Question: at which biaxial strain in the (111) plane does the mean nearest-neighbour distance of SrZrO3 (cubic perovskite) reach 2.2602 Å, within 0.0007 Å? Calculations with rigid-ion Morse in LAMMPS 22 Jul 2025 answer it. Calculations can be done at 0, +1, +2 and +3 % and at no other settings.

At 0 %, the first run gives 2.2515 Å.

Stretching a crystal usually moves its atoms apart. With the current value too low, the next setting is +1 %, which yields 2.2557 Å.

A straight line through the two latest runs hits the target at about +2.1 %. At +2 %, the nearest available setting, the result is 2.2605 Å.

With this result inside the tolerance, the search is complete.

In order of execution, the runs described above were:

| strain (%) | mean nearest-neighbour distance (Å) |
|---|---|
| 0 | 2.2515 |
| 1 | 2.2557 |
| 2 | 2.2605 |